Selection of crystals that contain sodium by mean nearest-neighbour distance

Calculations with PET-OMat-S in UPET 0.3.1 are used to search 9 crystals that contain sodium for a mean nearest-neighbour distance of 3.179 Å, within 0.030 Å. One candidate is calculated at a time. Known values of the mean atomic mass for the candidates are as follows.

```json
[
  {"candidate": "Na4Li2ZnGa2", "structure": "Cm", "mean atomic mass (u)": 34.5},
  {"candidate": "Na4FeO3", "structure": "Cc", "mean atomic mass (u)": 24.5},
  {"candidate": "CsNaCd8Bi6", "structure": "Pmmm", "mean atomic mass (u)": 144.3},
  {"candidate": "NaAlHg2S4", "structure": "I-42m", "mean atomic mass (u)": 72.4},
  {"candidate": "NaGdInHg", "structure": "P4/nmm", "mean atomic mass (u)": 123.9},
  {"candidate": "NaHfCuSe3", "structure": "Pnma", "mean atomic mass (u)": 83.7},
  {"candidate": "NaP", "structure": "P4/mmm", "mean atomic mass (u)": 27.0},
  {"candidate": "Na2BiSbTe4", "structure": "C2/m", "mean atomic mass (u)": 110.9},
  {"candidate": "NaSr2SiI", "structure": "P4mm", "mean atomic mass (u)": 70.6}
]
```

The selection relies on a trend seen in earlier results for crystals that contain sodium: those with a higher mean atomic mass mostly have a larger mean nearest-neighbour distance.

1. Starting with NaGdInHg, the calculation yields a mean nearest-neighbour distance of 3.216 Å.
2. Since the result exceeds the target, the next candidate should have a lower mean atomic mass. This is Na2BiSbTe4 (110.9 u), which gives 3.160 Å.

This crystal matches the target of 3.179 Å within the tolerance. The search ends after two runs.